The question here is at which pressure the band gap of SnC5N8 (I-4) reaches 1.14 eV, within 0.01 eV. We'll answer it with PBEsol calculations in Quantum ESPRESSO. The runs are limited to 0, 3, 6 and 9 GPa, with nothing in between.

Starting at 0 GPa, we get 1.03 eV. Here the first run already used the outermost setting and landed too low. With only one side left to try, we take 6 GPa, and the result is 1.11 eV. From a straight line through the last two runs, the target should be around 8.2 GPa. We run at 9 GPa, the nearest available setting, and get 1.14 eV. That's within the tolerance of the target, so we can stop here.

Putting all of those runs in one place, in order, gives the following table.

```
pressure (GPa)	band gap (eV)
0	1.03
6	1.11
9	1.14
```